### Search for a target minimum direct gap among films that contain silicon

We search 12 films that contain silicon for a minimum direct gap of 1.4 eV, within 0.1 eV, calculating one candidate at a time with PBE in the unnamed plane-wave code.

Earlier calculations give the mean nearest-neighbour distance for every candidate, as shown in the following table.

| candidate | crystal structure | film | mean nearest-neighbour distance (Å) |
|---|---|---|---|
| SnSiO4(100) | P-42_1m | 11.3 Å | 1.7759 |
| HfSi2O6(001) | – | 8 Å, Hf at the surface | 1.7761 |
| Mg4SiGe(101) | P4/mmm | 14.5 Å | 2.7334 |
| Si2N2O(010) | Cmc2_1 | 5.5 Å | 1.6402 |
| SiGeO4(100) | Cmmm | 12.3 Å | 1.7820 |
| Si2SO3(100) | – | 8 Å, S at the surface | 1.8293 |
| LiSiNO(100) | Pca2_1 | 7.9 Å | 1.6958 |
| ZnSiBi2(11-20) | R3m | 4.5 Å | 2.6401 |
| Ga2SiGeO7(010) | Cm | 8.1 Å | 1.7482 |
| MgSiP2(110) | I-42d | 16.2 Å | 2.3134 |
| SiO2(001) | rutile | 8.1 Å | 1.7034 |
| Si3GeSnC3(11-20) | P3m1 | 6.8 Å | 1.9515 |

The choice is guided by earlier results for films that contain silicon, in which a larger mean nearest-neighbour distance mostly coincides with a smaller minimum direct gap.

We start with Si3GeSnC3(11-20), which gives 0.4 eV. This lies below the target. With its smaller mean nearest-neighbour distance of 1.6402 Å, Si2N2O(010) is calculated next and gives 2.8 eV. Joining the last two results by a straight line gives about 1.8218 Å as the mean nearest-neighbour distance for the target. Si2SO3(100), with 1.8293 Å, is nearest among those left and gives 1.4 eV. This result lies within the tolerance, so this crystal is the one looked for.